### Selection of a crystal by density from crystals of space group P31m

Which of 12 crystals of space group P31m comes to a density of 4.08 g/cm³, within 0.10 g/cm³, was determined through successive rev-vdW-DF2 calculations in VASP, one candidate per run.

Each candidate's mean atomic mass, which is known in advance, appears in the following table.

| candidate | mean atomic mass (u) |
|---|---|
| Mn2As3P2Cl3 | 50.29 |
| Ni2SbPS6 | 46.25 |
| Mn2As3P2Br3 | 63.63 |
| Tl3As5O9 | 66.57 |
| Pt3TeSe5 | 123.08 |
| Ga5InSe9 | 78.28 |
| GaIn5N6 | 60.66 |
| Mg3I5Cl | 82.54 |
| B3SbN2 | 30.37 |
| Mg3ICl5 | 41.90 |
| GaIn5As6 | 91.11 |
| Sn3Se5S | 87.01 |

The choice was guided by earlier results for crystals of space group P31m, in which a higher mean atomic mass usually accompanied a higher density. The first candidate is Pt3TeSe5, whose density comes out as 9.55 g/cm³. The result lies above the target, and the search moves to a lower mean atomic mass. For Mg3ICl5 (41.90 u) the calculation yields 2.79 g/cm³. According to a linear estimate, the target corresponds to a mean atomic mass of about 57.39 u. The candidate closest to this among those left is GaIn5N6 (60.66 u), with a result of 6.70 g/cm³. A linear estimate from the two latest results places the target near a mean atomic mass of 48.09 u. The nearest remaining crystal is Ni2SbPS6 (46.25 u), which yields 4.04 g/cm³. Its result meets the target of 4.08 g/cm³ within the tolerance, which identifies it as the crystal sought.